Using the unnamed code with r2SCAN, the band gap is calculated for one candidate at a time, to find which of 8 crystals of three elements has a value of 3.99 eV, within 0.10 eV. The following table gives the mean atomic mass of all candidates, which is known beforehand.

```
candidate  structure  mean atomic mass (u)
Mg2SO          P-4m2                 24.17
HfSiO4         P-4m2                 45.10
Ga3AlAs4       P-43m                 66.98
Cs2PtH6        Fm-3m                 51.88
Ga4AsP3         P3m1                 55.84
Li2CN2        I4/mmm                 10.78
GaAlAs2          R3m                 61.64
TiSeS           P3m1                 52.97
```

Earlier results for crystals of three elements show that those with a higher mean atomic mass mostly have a lower value of the band gap. This was used to guide the choice of candidates.

The first calculation is for Ga4AsP3 and gives 1.40 eV.

This is too low, so the next candidate has a lower mean atomic mass: Mg2SO, with 24.17 u. It gives 2.19 eV.

The value is too low. The next choice is therefore Li2CN2, which has a lower mean atomic mass of 10.78 u, and its result is 4.03 eV.

The result is within the tolerance, which means this crystal is the answer, found after three runs.